**A target effective electron mass among crystals that contain iodine**

Target: an effective electron mass of 0.215 mₑ, within 0.010 mₑ. Candidates: 13 crystals that contain iodine. Each is calculated in turn with PBE in GPAW 26.7.0. Below is the minimum direct gap for each candidate, as found in earlier calculations.

```
candidate    structure  minimum direct gap (eV)
Sc3C2I           P-3m1                     0.65
Cs2Au2IBr5        Fmm2                     0.62
PbBIF4           F-43m                     2.81
RbKSn2I6        P4/mmm                     0.43
CsInI2           P-3m1                     2.55
Cs3IBr2          P-6m2                     3.72
Ag2ICl            R-3m                     0.62
Tl2SnPbI6       P4/mmm                     0.73
Cs2Sn2I3Cl3       Pmmm                     0.32
CaMgAsI           Pmm2                     1.36
CuAuI2            P3m1                     0.30
CsRbLi4I6         C2/m                     3.63
CsRbI2            R-3m                     3.82
```

The choice is guided by earlier results for crystals that contain iodine: where the minimum direct gap is larger, the effective electron mass is mostly larger as well. For CuAuI2, the first candidate, the effective electron mass comes out as 0.070 mₑ. That is too low, so the next candidate has a larger minimum direct gap: Tl2SnPbI6, at 0.73 eV. It gives 0.133 mₑ. A linear estimate from the last two results gives a minimum direct gap of about 1.29 eV. The closest remaining candidate is CaMgAsI, with 1.36 eV. It gives 0.210 mₑ. A match. Search finished after three runs.